Data on Gd3SbC (Pm-3m): share of Gd replaced by Y and the resulting density

This section records a search for the share of Gd replaced by Y that brings the density of Gd3SbC (Pm-3m) to 8.45 g/cm³, with a tolerance of 0.10 g/cm³. All runs use PBE in VASP. Calculations are available only at the following settings: 0, 33.3, 66.7 and 100 %.

Starting at 66.7 %, the result is 6.64 g/cm³. Too low so far. To find out which way to move, a second run is made at 100 %, and it yields 5.74 g/cm³. The last step went the wrong way, so the next run is at 0 %, on the other side. It gives 8.39 g/cm³. As this falls within the tolerance, the search is complete.